Task: find the share of S replaced by Te at which the band gap of SiS2 (Ibam) reaches 3.161 eV, within 0.100 eV. Each trial is an r2SCAN+D3(BJ) calculation in the unnamed code. Runs can only be set up at the following settings: 0, 25, 50, 75 and 100 %.

The search begins at 25 %, which gives 2.163 eV.

With the result below the target and only one run done, the direction is unclear. A run at 0 % gives 3.131 eV. This result lies within the tolerance, and the search ends here.